Which biaxial strain in the (110) plane brings the strain normal to the plane of Sr2HfRuO6 (P4/mmm) to 1.796 % within 0.200 %? Runs with PBE in VASP answer this. Calculations exist for -3, -1.5, +1.5 and +3 % and for no other settings.

First run: +3 %, giving -1.367 %. So far the result is too low. We know that a crystal that is stretched in a plane usually gets thinner across it. This points to -1.5 %, which gives 0.712 %.

A linear estimate from the last two runs points to about -3.8 %. We run the nearest setting, -3 %, and get 1.674 %. That is close enough to 1.796 %. The search stops after three runs.